This search covers 16 crystals that contain aluminium and targets a Debye temperature of 327.40 K within 20.00 K. The Debye temperature is calculated for each candidate in turn, with LDA in SIESTA. Earlier calculations provide the following mean nearest-neighbour distances for the candidates.

| candidate | structure | mean nearest-neighbour distance (Å) |
|---|---|---|
| AlCo | CsCl type | 2.4196 |
| AlB2PN2 | Cm | 1.5907 |
| AlP | zinc blende | 2.3579 |
| Al2SbAs | P-4m2 | 2.5230 |
| AlInO3 | R3m | 1.9234 |
| Li2AlPt | F-43m | 2.5729 |
| AlCdAgHgTe4 | I-4 | 2.6798 |
| Al2Co | antifluorite | 2.4070 |
| AlGaSe3 | R32 | 2.5128 |
| AlIn2N3 | I-4m2 | 2.0258 |
| AlRu2Mo | Heusler | 2.6106 |
| AlAg | R-3m | 2.7460 |
| AlSb | zinc blende | 2.6557 |
| AlGaS3 | R-3 | 2.3624 |
| Sc3AlN | Pm-3m | 2.3479 |
| Al4As3P | P-43m | 2.4032 |

For crystals that contain aluminium, earlier results suggest that the Debye temperature is mostly lower where the mean nearest-neighbour distance is larger, and the search follows this trend. We start with AlSb, which gives 288.44 K. The value is too low, and Li2AlPt, having a smaller mean nearest-neighbour distance of 2.5729 Å, is therefore examined. It gives 340.21 K. This is the crystal we were after, which completes the search.